At what pressure does the lattice parameter c of Ge2SeS (Pmn2_1) reach 4.269 Å, within 0.010 Å? Calculations with optB88-vdW in SIESTA 5.4.2 answer the question. Runs were possible at a fixed set of values, namely 0, 1.5, 3 and 4.5 GPa.

We start at 0 GPa. The result is 4.466 Å. A known effect guides the next step: pressure usually shortens the lattice parameters. The value so far is too high. So the search moves to 3 GPa. That run gives 4.273 Å. It lies within the tolerance of the target. No further run is needed.